**Determination of the biaxial strain in the (001) plane at which WMoO6 (P4mm) attains a target mean nearest-neighbour distance**

It was to be determined at which biaxial strain in the (001) plane the mean nearest-neighbour distance of WMoO6 (P4mm) comes to 1.8274 Å within 0.0010 Å. Calculations were performed with VASP at the LAK level. Calculations can be performed only at the following settings: 0, +0.75, +1.5 and +2.25 %.

The first run, at 0 %, gave 1.8146 Å.

So far the result is too low. It is known that stretching a crystal usually moves its atoms apart. Accordingly, +1.5 % is chosen as the next setting, and 1.8277 Å is obtained.

This lies within the tolerance, and the search is ended.